Question: at which share of Ba replaced by Sr does the lattice parameter c of BaPb (Cmcm) reach 6.8659 Å, within 0.0200 Å? We answer this with PET-OMat-S calculations in UPET. Runs are only possible at 0, 25, 50, 75 and 100 %.

The first run, at 75 %, gives 6.7697 Å. Too low so far. We do not yet know which way to move, so we test 25 %. This gives 6.9285 Å.

A straight line through the last two points hits the target near 45 %. Running at 50 %, the closest setting, gives 6.8721 Å. That is within the tolerance of the target. The search ends here.